This entry seeks the share of Mo replaced by Cr at which WMoN2 (R3) has a density of 12.212 g/cm³. A deviation of 0.040 g/cm³ is accepted. The runs use r2SCAN in the unnamed plane-wave code. Runs are available only at the following settings: 0, 33.3, 66.7 and 100 %.

Starting at 100 % gives a value of 11.996 g/cm³.

The first setting tried was the outermost one available. The value it produced was too low. Only one direction is left open. The next run uses 33.3 % and returns 12.512 g/cm³.

By a linear estimate, the target lies near 72 %. The next run uses 66.7 %, which is nearest. It gives 12.234 g/cm³.

The result matches the target of 12.212 g/cm³ within the tolerance. The search stops after three runs.